We calculate the defect formation energy of 8 point defects in crystals that contain silicon with PBEsol in CP2K, one candidate at a time, until one comes within 0.20 eV of 2.00 eV.

Here is the maximum shift of a host atom for each candidate, as found in earlier calculations.

| candidate | crystal structure | defect | max. shift of a host atom (Å) |
|---|---|---|---|
| Si5Ge7 | R3 | Si vacancy (site 5 of 5), cell of 23 atoms | 0.5 |
| Hf2SiGeO8 | I-4 | O vacancy (next to 1 Ge), cell of 23 atoms | 0.4 |
| Si3Ge2Sn | Imm2 | Si-on-Sn antisite, cell of 30 atoms | 0.2 |
| Si3Ge | Imm2 | H interstitial, +1% biaxial strain in the (010) plane, cell of 33 atoms | 0.4 |
| BaSi2 | P4_332 | Ba interstitial, cell of 25 atoms | 3.1 |
| Si2GeSn | P3m1 | Sn-on-Si antisite (next to 3 Ge and 1 Si), cell of 32 atoms | 0.2 |
| SiGeO4 | C222_1 | Si-on-Ge antisite, cell of 24 atoms | 0.1 |
| Si | Ia-3 | Si vacancy, cell of 31 atoms | 1.1 |

Previous results for point defects in crystals that contain silicon show defect formation energy mostly increasing with maximum shift of a host atom, so the candidates are chosen with that in mind.

1. For the Sn-on-Si antisite in Si2GeSn, the first candidate, we get 0.16 eV.
2. Too low, so we pick a candidate with a larger maximum shift of a host atom. The Si vacancy in Si has 1.1 Å and gives 1.78 eV.
3. Below target. Going to a larger maximum shift of a host atom, we calculate the Ba interstitial in BaSi2 (3.1 Å) and get 4.82 eV.

This is where the search stops. Judging by the results and the guiding rule, a matching crystal would have a maximum shift of a host atom somewhere between 1.1 Å and 3.1 Å. Among the candidates not yet tried, none lies there. The closest result so far is 1.78 eV, for the Si vacancy in Si.